The task is to find, among 13 crystals of four elements, one whose band gap is 4.9 eV, within 0.2 eV. Candidates are calculated one after another with r2SCAN in the unnamed plane-wave code.

The table below lists the formation energy for each candidate, taken from earlier calculations.

```
candidate    structure  formation energy (eV/atom)
AlGa2In3Sb6         Cm                     -0.2177
LaAl2BiO6        I-42m                     -2.9234
ZrTa3Al2C2        P3m1                     -0.6592
K4HfCO6           Imm2                     -2.1726
LuY2ScO6            Cm                     -3.7479
Zr3TiPt4Si4         Pm                     -1.1904
In5Bi2AsP2          Cm                     -0.2088
Al4GeSb2Se       I-42m                     -0.3262
HfTi2Pb3O9      P4/mmm                     -2.5743
BaSrZn2O4         Amm2                     -2.2770
Ca2ZrSnO6         I4/m                     -2.9926
Ga2InAuSb4        Pmm2                     -0.1037
Al4CoNiPt2        Amm2                     -0.7835
```

We choose candidates with one rule in mind: in earlier results for crystals of four elements, those with a higher formation energy mostly had a smaller band gap.

The first candidate is AlGa2In3Sb6, with a band gap of 0.3 eV.

That's too low, so next is a crystal with a lower formation energy: Ca2ZrSnO6, at -2.9926 eV/atom. It gives 4.9 eV.

The value is within the tolerance, so the search ends with this crystal after two runs.